# Search among crystals that contain scandium for a target effective hole mass

Objective: an effective hole mass of 1.17 mₑ ± 0.06 mₑ among 13 crystals that contain scandium. Method: PBEsol in VASP, one candidate per run.

The candidates and their minimum direct gaps, as obtained in earlier calculations, are listed here.

```
candidate  structure  minimum direct gap (eV)
Sc2Zn3O6         R3m                     1.95
ScAl2GaN4        I-4                     3.32
ScAlN2         P-6m2                     1.75
YScGaN3         Cmmm                     0.50
YScGa2O6      P2_1/c                     2.27
Sc2ZnSiO6      P-6m2                     0.61
Sc6AlGaN8         C2                     0.45
Y4Sc3InN8       P2/m                     0.33
Sc2O3            R3m                     3.56
Sc2AlN3       Cmc2_1                     0.71
ScAlN2         P-4m2                     2.85
ScCu3Se3         R-3                     0.82
ScAlO3           R-3                     4.60
```

Among crystals that contain scandium, a larger minimum direct gap has mostly gone with a larger effective hole mass in earlier results, and the search uses this to choose the next candidate.

1. First candidate: Sc2ZnSiO6. Calculated effective hole mass: 0.96 mₑ.
2. This is too low, so a crystal with a larger minimum direct gap is next: ScCu3Se3, with 0.82 eV. It gives 0.27 mₑ.
3. Against the rule of thumb, the result for ScCu3Se3 increased the distance to the target. Minimum direct gap does not account for everything, so further candidates are calculated. Since the result is below target, ScAlN2 (P-4m2) is chosen for its larger minimum direct gap of 2.85 eV. It gives 1.86 mₑ.
4. A straight line through the two latest points meets the target near a minimum direct gap of 1.97 eV, so Sc2Zn3O6 (1.95 eV) is chosen. Result: 1.01 mₑ.
5. Linear estimate from the last two points: minimum direct gap about 2.12 eV. The closest remaining candidate is YScGa2O6, at 2.27 eV, which yields 1.14 mₑ.

This crystal meets the target, and no further candidates need to be checked.